### Determination of the biaxial strain in the (100) plane that yields a prescribed mean nearest-neighbour distance in FeNi2Pt (Pmma)

Calculations with PBEsol in VASP 6.6.1 are used to find the biaxial strain in the (100) plane for which FeNi2Pt (Pmma) attains a mean nearest-neighbour distance of 2.4668 Å, to within 0.0040 Å. The settings considered here are restricted to -1.5, 0, +1.5 and +3 %.

An initial run is made at +1.5 % and results in 2.4902 Å. It is known that stretching a crystal usually moves its atoms apart. With the current value too high, the calculation was therefore repeated at -1.5 %, which yielded 2.4345 Å.

A straight line through the last two runs reaches the target at about +0.2 %. The nearest available setting, 0 %, gives 2.4657 Å. This lies within the tolerance, and the search was concluded after three runs.